Here we search for the biaxial strain in the (0001) plane that brings the effective electron mass of K3Cu3As2 (R-3m) to 0.31 mₑ, to within 0.01 mₑ. Each trial is a calculation with r2SCAN in VASP. Only -3, -1.5, +1.5 and +3 % are available as settings for the runs, and any answer must be chosen from among them.

A first run at -1.5 % gives us 0.35 mₑ. This is too high, but from a single run we cannot yet tell which way to go, so we make a second run at +1.5 %. It gives 0.43 mₑ.

If we draw a straight line through the two most recent results, it meets the target near -3.0 %. We therefore run at -3 %, the closest available setting, and get 0.31 mₑ. That result is close enough to the target, 0.31 mₑ, and the search ends after three runs.